The target is a maximum gap near the Fermi level of 0.45 eV, with a tolerance of 0.10 eV, and the candidates are 9 mercury-doped crystals that contain oxygen. Their maximum gap near the Fermi level is calculated one by one with PBEsol in Quantum ESPRESSO 7.5. For each candidate, the change in volume per atom is already known from earlier calculations. These values are listed below.

```
candidate	crystal structure	defect	change in volume (%)
CaAgPO4	Cmcm	Hg-doped, cell of 28 atoms	1.879
Na3AgO	Pm-3m	Hg-doped, cell of 35 atoms	0.442
Al3GaO6	R3	Hg-doped, cell of 40 atoms	2.684
LiNbO3	R3c	Hg-doped, cell of 40 atoms	3.345
Li2O	antifluorite	Hg-doped, cell of 48 atoms	6.425
NaLaO2	R-3m	Hg-doped, cell of 28 atoms	1.296
SrLaAlO4	I4mm	Hg-doped, cell of 35 atoms	4.749
LaAlO3	I4/mcm	Hg-doped, cell of 40 atoms	5.240
NaAgH2O2	P2_12_12	Hg-doped, cell of 36 atoms	-0.036
```

Earlier results suggest a useful rule for mercury-doped crystals that contain oxygen: where the change in volume per atom is larger, the maximum gap near the Fermi level is mostly larger as well. The search followed this rule in choosing candidates.

The first calculation is made for Hg-doped Li2O and gives 2.14 eV.

With the result too high, Hg-doped Al3GaO6 is chosen next for its smaller change in volume per atom of 2.684 %. It gives 3.31 eV.

For Hg-doped Al3GaO6, the value moved away from the target rather than towards it. The change in volume per atom therefore does not determine the outcome on its own, and the search goes on. With the result too high, Hg-doped NaAgH2O2 is chosen next for its smaller change in volume per atom of −0.036 %. It gives 0.43 eV.

At 0.43 eV, Hg-doped NaAgH2O2 falls within the tolerance, and it is taken as the answer. In all, three runs were needed.